Maximum zone-centre phonon frequency without LO shift as a selection criterion within elemental crystals

This section describes a search among 8 elemental crystals for a maximum zone-centre phonon frequency without LO shift of 333 cm⁻¹, within a tolerance of 9 cm⁻¹. Each candidate was calculated in turn with Tersoff as implemented in LAMMPS.

The table below gives the mean nearest-neighbour distance for each candidate, as obtained in earlier calculations.

| candidate | structure | mean nearest-neighbour distance (Å) |
|---|---|---|
| Si | P6_3/mmc | 2.35 |
| Si | Ia-3 | 2.32 |
| Ge | C2/m | 2.45 |
| Si | Cmcm | 2.35 |
| Si | R-3 | 2.37 |
| Ge | R-3 | 2.46 |
| Ge | Cmcm | 2.46 |
| Ge | I4/mmm | 2.44 |

In earlier results for elemental crystals, the mean nearest-neighbour distance and the maximum zone-centre phonon frequency without LO shift mostly move in opposite directions, so that a larger mean nearest-neighbour distance goes with a lower maximum zone-centre phonon frequency without LO shift. We use this to pick candidates.

The search begins with Si (R-3). Its maximum zone-centre phonon frequency without LO shift is 517 cm⁻¹. The value lies above the target. A crystal with a larger mean nearest-neighbour distance is therefore next: Ge (R-3), whose mean nearest-neighbour distance is 2.46 Å. It gives 287 cm⁻¹. A straight line through the last two results puts the target at a mean nearest-neighbour distance of about 2.44 Å. Of the candidates left, Ge (I4/mmm) comes nearest (2.44 Å), and it gives 364 cm⁻¹. Fitting a straight line to the last two results gives a mean nearest-neighbour distance of about 2.45 Å for the target. The next candidate is Ge (C2/m) (2.45 Å), the nearest one remaining, which gives 339 cm⁻¹. The search is complete: this is the crystal being looked for.